Among 11 crystals that contain titanium, a crystal with a Debye temperature of 640.22 K is sought, within a tolerance of 10.00 K. Each candidate is calculated in turn, with PET-OMAD-S in UPET 0.3.1. From previous calculations, the following values of the mean nearest-neighbour distance are known for the candidates.

| candidate | mean nearest-neighbour distance (Å) |
|---|---|
| Ti3InC (Pm-3m) | 2.273 |
| ZrTiW2C4 (C2/m) | 2.150 |
| Ti3Si5C8 (P-4) | 1.921 |
| TiW3C2N2 (P3m1) | 2.154 |
| HfTi2NbN4 (P-6m2) | 2.148 |
| Hf2TiSi6 (C222) | 2.593 |
| ZrTiN2 (P-6m2) | 2.173 |
| Ti3Hg (Pm-3n) | 2.634 |
| ZrHf3Ti2N6 (Pm) | 2.177 |
| Ti4NbW2MoSi8 (Amm2) | 2.579 |
| TiSi3O8 (Pmmm) | 1.788 |

Previous results for crystals that contain titanium point to an opposing tendency, namely that a larger mean nearest-neighbour distance mostly accompanies a lower Debye temperature. This informs the choice. Starting with TiSi3O8, the result was 1015.98 K. The value lies above the target. The next calculation was for ZrHf3Ti2N6, which has a larger mean nearest-neighbour distance (2.177 Å), and the result was 562.34 K. Drawing a straight line through the previous two results pointed to a mean nearest-neighbour distance of about 2.110 Å. Among those left, HfTi2NbN4 (2.148 Å) was closest. Its result was 619.71 K. The result falls short of the target. The next candidate is therefore Ti3Si5C8, whose mean nearest-neighbour distance is smaller at 1.921 Å. Its result was 709.91 K. The search ends here without a match. On the results so far and the rule that guided the search, the wanted crystal should have a mean nearest-neighbour distance between 1.921 Å and 2.148 Å, yet none of the untried candidates falls in that range. The closest result was that of HfTi2NbN4, at 619.71 K.